Problem: find a crystal among 14 crystals of space group Fm-3m with a Young's modulus of 159.8 GPa, within 8.0 GPa. Method: calculate the Young's modulus with SevenNet-l3i5 in SevenNet, candidate by candidate.

From earlier calculations we know the mean nearest-neighbour distance of each candidate. These values are collected below.

```
candidate  mean nearest-neighbour distance (Å)
TiPd7                                     2.79
Ca2TiMnO6                                 2.06
Ba2ZrPbO6                                 2.30
Nb3Mo                                     2.84
Sr2ZrTiO6                                 2.16
Sr2NbAlO6                                 2.11
Cs2TaCl6                                  2.73
Ba2TiMnO6                                 2.16
Cr3Si                                     2.47
LiRePb2O6                                 2.11
Ba2ZrRuO6                                 2.22
CaSn2PbO6                                 2.22
Ba2TiPbO6                                 2.20
Sr2GePbO6                                 2.14
```

Among crystals of space group Fm-3m, a larger mean nearest-neighbour distance mostly goes with a lower Young's modulus, according to earlier results. We use this to choose the next candidate.

1. First, Cs2TaCl6 is calculated. The result is 7.8 GPa.
2. Too low. A smaller mean nearest-neighbour distance should help, so the next candidate is Sr2ZrTiO6, with a mean nearest-neighbour distance of 2.16 Å. It gives 219.4 GPa.
3. A straight line through the last two results puts the target at a mean nearest-neighbour distance of about 2.32 Å. Among the remaining candidates, Ba2ZrPbO6 comes nearest, with 2.30 Å, and gives 177.9 GPa.
4. This is too high, so the next candidate should have a larger mean nearest-neighbour distance: Cr3Si, with 2.47 Å. It gives 152.7 GPa.

This crystal meets the target of 159.8 GPa within the tolerance, so it is the one we wanted.